**Tuning the transverse strain of Y4AsClO4 (P2/m) through the strain along [010] under uniaxial stress**

Target: a transverse strain of 0.13 % for Y4AsClO4 (P2/m), within 0.03 %. The strain along [010] under uniaxial stress is varied in LDA runs with CP2K 2026.2. Settings are limited to -1, -0.5, +0.5 and +1 %.

Starting at -1 % gives 0.30 %. The value so far is too high. Since a crystal that is stretched in one direction usually shrinks across it, the next run uses -0.5 %, which gives 0.15 %. The target, 0.13 %, is reached within tolerance, so the search ends here after two runs.